Data for crystals of three elements: locating a given density

This section records a search among 15 crystals of three elements for one with a density of 8.30 g/cm³, with a tolerance of 0.20 g/cm³. Candidates are calculated one after another with WC using SIESTA. The table below gives the known mean atomic mass of each candidate.

| candidate | structure | mean atomic mass (u) |
|---|---|---|
| In3As2N | Imm2 | 84.7 |
| LaInCu2 | Heusler | 95.2 |
| NaAgSe | P4/nmm | 69.9 |
| LiNbO3 | R-3c | 29.6 |
| Ga2HgSe4 | I-4 | 93.7 |
| NbV3O10 | Amm2 | 29.0 |
| CsPbF3 | cubic perovskite | 79.4 |
| Zn3Te2S | P-3m1 | 80.6 |
| SrZrO3 | R3m | 45.4 |
| KNbO3 | C2/m | 36.0 |
| ZrTaSi2 | R-3m | 82.1 |
| ZrSi3O8 | R3m | 25.3 |
| Mn3Cd2O8 | C2/m | 39.8 |
| Cs2SnI6 | Fm-3m | 127.3 |
| Ni3Pd3Sn2 | Pm | 91.6 |

Among crystals of three elements, a higher mean atomic mass has mostly gone with a higher density in earlier results, and the choice of candidates is guided by this.

1. The first candidate is Zn3Te2S, with a density of 6.45 g/cm³.
2. Since the result falls short of the target, LaInCu2 is chosen next for its higher mean atomic mass of 95.2 u. Its value is 8.20 g/cm³.

The calculation for LaInCu2 gives 8.20 g/cm³, which lies within the tolerance. The search ends here, after two runs.